# Which of the crystals that contain yttrium has the wanted band gap

Among 11 crystals that contain yttrium, we looked for one with a band gap of 0.67 eV, within 0.10 eV. The band gap was calculated with PBE in SIESTA 5.4.2, candidate by candidate. Before these calculations, the structures were relaxed with PBEsol. Each candidate came with a known mean atomic mass, shown below.

```
candidate          mean atomic mass (u)
YAlO3 (R-3c)                       32.8
YSc2In2N5 (Immm)                   47.8
Y2Sc4GaInN8 (Pm)                   40.9
YAl6GaN8 (C2/m)                    27.0
YSc4AlN6 (Pm)                      31.6
YSc2AlO6 (Cm)                      30.2
YPt3 (Cu3Au type)                 168.5
LaYTaNbO8 (P2)                     52.5
RbYCdN2 (P222)                     63.0
YScBN3 (Imm2)                      31.1
Y4InN5 (R-3m)                      54.0
```

We relied on a trend seen in crystals that contain yttrium. Where the mean atomic mass was higher, the band gap was mostly smaller. The next candidate was picked on that basis.

A first calculation on YSc2AlO6 gave a band gap of 3.73 eV.

That was too high. So a crystal with a higher mean atomic mass came next: Y4InN5, with 54.0 u. It gave 0.68 eV.

That was within the tolerance, so this crystal was the one sought. No more crystals were tried.